The aim was to find the biaxial strain in the (0001) plane that brings the volume per atom of BAs (wurtzite) to 13.976 Å³, within a tolerance of 0.030 Å³, on the basis of CHGNet 0.3.0 calculations carried out in the chgnet package. Runs can be carried out only at -2, -1, 0, +1 and +2 %, with no intermediate settings.

At 0 %, the initial run returns 14.061 Å³. So far the value is too high. It is known that stretching a crystal usually gives it more volume, and the search therefore continues with -1 %, for which we obtain 13.979 Å³. The value is within the tolerance, which ends the search.